# Determination of the biaxial strain in the (010) plane required for a target strain normal to the plane in Ti3N2O3 (Cm)

For Ti3N2O3 (Cm), the biaxial strain in the (010) plane required to bring the strain normal to the plane to -0.84 %, within 0.08 %, was established by a series of r2SCAN calculations with VASP. Runs can be performed only at the settings -1, -0.5, +0.5 and +1 %, and no intermediate values are accessible.

A first run at -0.5 % gave 0.40 %. The value obtained so far was too high. Since a crystal that is stretched in a plane usually gets thinner across it, the search moved to +0.5 %, which gave -0.40 %. A straight line through the last two runs reaches the target at about +1.05 %. The nearest available setting, +1 %, gave -0.81 %. With this value, the target is reproduced within the tolerance, and the search was terminated.